This search asks which of 13 films that contain barium reaches a band gap of 3.35 eV, within 0.10 eV. We use HSE06 in the unnamed code and calculate one candidate at a time. Before starting, it helps to look at the mean nearest-neighbour distance of the candidates, which earlier calculations have already provided.

| candidate | crystal structure | film | mean nearest-neighbour distance (Å) |
|---|---|---|---|
| Ba2CuP2O8(001) | C2/m | 13.2 Å | 1.73 |
| BaNiF6(11-20) | R-3m | 3.7 Å | 1.89 |
| BaMg2As2(11-20) | P-3m1 | 8.9 Å | 2.75 |
| Ba4P2O(110) | Cmce | 6.5 Å | 2.74 |
| Ba3Lu2O6(101) | I4/mmm | 4.2 Å | 2.23 |
| BaY2NiO5(100) | Immm | 3.7 Å | 2.17 |
| Ba3MoO6(010) | C2/m | 6.0 Å | 2.10 |
| Ba2ZrO4(100) | I4/mmm | 6.3 Å | 2.23 |
| BaMgF4(010) | Cmc2_1 | 21.9 Å | 2.08 |
| BaTiS4(001) | C2/c | 8.3 Å | 2.31 |
| BaAgSeF(100) | P4/nmm | 4.3 Å | 2.58 |
| BaAgP(11-20) | P6_3/mmc | 4.4 Å | 2.71 |
| Ba2Sn3O8(110) | C2/m | 11.4 Å | 2.11 |

To choose among the candidates, we relied on a trend seen in earlier results for films that contain barium: a larger mean nearest-neighbour distance mostly goes with a smaller band gap.

We begin the search with Ba4P2O(110) and obtain a band gap of 1.28 eV.

That lies below the target, so we move to BaTiS4(001), which has a smaller mean nearest-neighbour distance of 2.31 Å. The calculation gives 2.35 eV.

If the result changes linearly with the mean nearest-neighbour distance through the last two points, the target lies at about 1.91 Å. We therefore take BaNiF6(11-20), whose mean nearest-neighbour distance of 1.89 Å is the closest left, and get 4.24 eV.

A linear estimate from the last two results points to a mean nearest-neighbour distance of roughly 2.09 Å. Among the crystals not yet calculated, BaMgF4(010) is nearest at 2.08 Å, and we obtain 8.57 eV.

The result for BaMgF4(010) does not fit the rule of thumb, since it lies further from the target than before. More than the mean nearest-neighbour distance must play a part, so we keep searching. Since we are above the target, we look for a larger mean nearest-neighbour distance. For Ba2ZrO4(100) it is 2.23 Å, and the result is 3.31 eV.

This is the crystal we were looking for, so the search ends here after five runs.